This memo reports a search among 11 crystals that contain antimony for one with a bulk modulus of 103 GPa, to within 3 GPa. Candidates are calculated one after another with PET-OMat-S using UPET. Earlier calculations give the volume per atom for every candidate, as listed below.

| candidate | volume per atom (Å³) |
|---|---|
| LaTi2SbO6 (R3) | 12.881 |
| In2AuSb2 (C2/c) | 25.794 |
| Al4SbAsP2 (Amm2) | 23.666 |
| LiLa2NiSb4 (P-4m2) | 24.996 |
| Sr2GaSbO6 (Fm-3m) | 12.719 |
| ScAlSb2 (P3m1) | 33.150 |
| Hf3Nb3SnSb (R3) | 20.242 |
| Li4Fe4SbAsP2 (I4mm) | 14.733 |
| InNi2Sb (P4/mmm) | 16.313 |
| Ga4In4Bi3SbAs4 (R3m) | 31.099 |
| AlSb2P3 (P-3m1) | 20.317 |

Among crystals that contain antimony, a larger volume per atom has mostly gone with a lower bulk modulus in earlier results, and the search uses this as a guide.

Starting with Al4SbAsP2 gives a bulk modulus of 67 GPa.

Too low. Moving to a smaller volume per atom, the next candidate is Li4Fe4SbAsP2 (14.733 Å³), which gives 59 GPa.

Against expectation, Li4Fe4SbAsP2 lands further from the target. Volume per atom alone does not decide the outcome, and the search goes on. Since the result falls short, Sr2GaSbO6 is chosen for its smaller volume per atom of 12.719 Å³. Result: 146 GPa.

Drawing a straight line through the last two points places the target near a volume per atom of 13.714 Å³. LaTi2SbO6 (12.881 Å³) is nearest among those left and gives 102 GPa.

The crystal meets the requirement, so no further candidates are checked. Total: four runs.